The target is a longitudinal speed of sound of 5.510 km/s, within 0.200 km/s. The candidates are 11 crystals of two elements. Each is calculated in turn with PET-OMat-S in UPET 0.3.1.

From earlier calculations we have the following mean nearest-neighbour distances.

\begin{tabular}{lrr}
\hline
candidate & structure & mean nearest-neighbour distance (Å) \\
\hline
Al2Ru & I4/mmm & 2.607 \\
Al3Co2 & P-3m1 & 2.428 \\
MnCu3 & P4/mmm & 2.560 \\
Al3Sn & Cmmm & 3.017 \\
Si3Ge & R3m & 2.379 \\
NbRu3 & Cu3Au type & 2.758 \\
CuSn4 & Ccce & 2.794 \\
NbMo2 & P4/mmm & 2.768 \\
La3Sn & Cu3Au type & 3.565 \\
MnFe3 & C2/m & 2.478 \\
La7Sc & P-6m2 & 3.623 \\
\hline
\end{tabular}

For crystals of two elements, mean nearest-neighbour distances and longitudinal speeds of sound mostly move in opposite directions in earlier results. So a larger mean nearest-neighbour distance points to a lower longitudinal speed of sound. The choice follows this rule.

First candidate: NbRu3, with a longitudinal speed of sound of 6.026 km/s.

Too high. The next candidate needs a larger mean nearest-neighbour distance. We take NbMo2, at 2.768 Å. The result is 5.909 km/s.

The result lies above the target. So we move to a larger mean nearest-neighbour distance. CuSn4, with 2.794 Å, gives 3.014 km/s.

The search ends without a match. The results so far and the search rule place the wanted crystal at a mean nearest-neighbour distance between 2.768 Å and 2.794 Å. None of the untried candidates lies in that range. The closest result is that of NbMo2, at 5.909 km/s.